For ZrSiC2 (P3m1), the pressure is sought at which the density comes to 4.749 g/cm³, with a tolerance of 0.010 g/cm³. Each run is a PET-OMat-S+D3(BJ) calculation in UPET 0.3.1. Calculations are available only at 0, 3, 6 and 9 GPa.

A first calculation at 0 GPa yields 4.515 g/cm³.

It is known that pressure raises the density. Given a result that is too low, the search continued with 6 GPa, which gave 4.675 g/cm³.

A linear estimate from the last two runs places the target near 8.8 GPa. The closest setting that can be used is 9 GPa, and it yields 4.749 g/cm³.

The result is close enough to 4.749 g/cm³ to lie within the tolerance, so the search stops here.